### Using the share of S replaced by Se to bring the lattice parameter c of SiS2 (CdI2 type) to a chosen value

The question was at which share of S replaced by Se the lattice parameter c of SiS2 (CdI2 type) would reach 5.975 Å, within 0.008 Å, and we answered it with LDA calculations in VASP 6.6.1. Only the settings 0, 25, 50, 87.5 and 100 % are admissible for the calculations.

The first run, at 50 %, gave 5.911 Å.

Since the result was too low and one run said nothing about the direction, the next run went at 100 %. It came out at 5.992 Å.

We drew a straight line through the last two points, which hit the target near 90 %. We ran at 87.5 %, the closest setting we had, and got 5.973 Å.

That fell inside the tolerance, and we were done after three runs.